# Identification of a crystal with a given transverse speed of sound from among crystals of four elements

Using PET-OMat-S+D3(BJ) in UPET 0.3.1, the transverse speed of sound is calculated for one candidate after another, in order to find which of 12 crystals of four elements reaches 2.42 km/s within 0.10 km/s. The values of mean nearest-neighbour distance from earlier calculations are collected in the following table.

```
candidate     structure  mean nearest-neighbour distance (Å)
Sc6AlInN8            Pm                                 2.19
Mg3Zn5Te2Se6         P1                                 2.50
In2AgAsTe2        I-4m2                                 2.71
Al2GaAsP2         I-4m2                                 2.38
Ag2BiAsS4          C2/m                                 2.66
Zn4Te2SeS         P-42m                                 2.45
Ti2GaPt2Sb        I-42d                                 2.57
Sc2AlIn2N5           Cm                                 2.17
Sc2AlIn3N6         P2/m                                 2.20
Sc2Al2InN5         R-3m                                 2.15
LiGa2AgS4         I-42m                                 2.33
Al2Ga4As3P3        P3m1                                 2.40
```

Among crystals of four elements, the transverse speed of sound has in earlier results mostly fallen as the mean nearest-neighbour distance rises, and the search is guided accordingly.

1. The first crystal calculated is Ag2BiAsS4, with a result of 1.91 km/s.
2. The result lies below the target. The next choice is therefore Mg3Zn5Te2Se6, whose mean nearest-neighbour distance of 2.50 Å is smaller. Its result is 2.04 km/s.
3. Since the value is too low, a candidate with a smaller mean nearest-neighbour distance is chosen, namely Zn4Te2SeS (2.45 Å). The calculation gives 2.15 km/s.
4. A straight line through the last two results puts the target at a mean nearest-neighbour distance of about 2.33 Å. Of the crystals left, LiGa2AgS4 comes nearest, with 2.33 Å. It gives 2.39 km/s.

This crystal is therefore the one sought, and the search ends.